**Choosing from crystals that contain iridium on the basis of degree of spin polarisation near the Fermi level**

Candidates are drawn from 14 crystals that contain iridium, and for each in turn the degree of spin polarisation near the Fermi level is calculated with PBEsol in GPAW. The aim is a value of 13.6 %, within 3.0 %. Structural relaxation had been carried out earlier with PBE.

For all candidates the mean atomic mass is available in advance:

```
candidate   structure  mean atomic mass (u)
IrMoTe2Se2       P2/m                 116.9
FeAuIr6        P4/mmm                 175.8
Fe2PdIr        P4/mmm                 102.6
Fe5Rh4Ir         P4/m                  88.3
NiCu3Ir2        P-3m1                 105.6
Co2NiIr          P3m1                  92.2
Ba2LaIrO6       Fm-3m                  70.2
Co2PdIrGe2      P-6m2                  93.6
Mn3Al3Ir2       P-6m2                  78.8
MnAuIr2          Pmm2                 159.1
FeNiIr2        P4/mmm                 124.7
NiCu2Ir          P3m1                  94.5
NiCuIr           P3m1                 104.8
FePtIr6        P4/mmm                 175.5
```

Among crystals that contain iridium, a higher mean atomic mass has mostly gone with a lower degree of spin polarisation near the Fermi level in earlier results, and the choice is guided by this. For NiCu2Ir, the first candidate, the degree of spin polarisation near the Fermi level comes out at 31.7 %. With the result above the target, FeNiIr2 follows, having a mean atomic mass of 124.7 u, which is higher. Its result is 16.4 %. As the value meets the target of 13.6 % within the tolerance, the search ends with this crystal.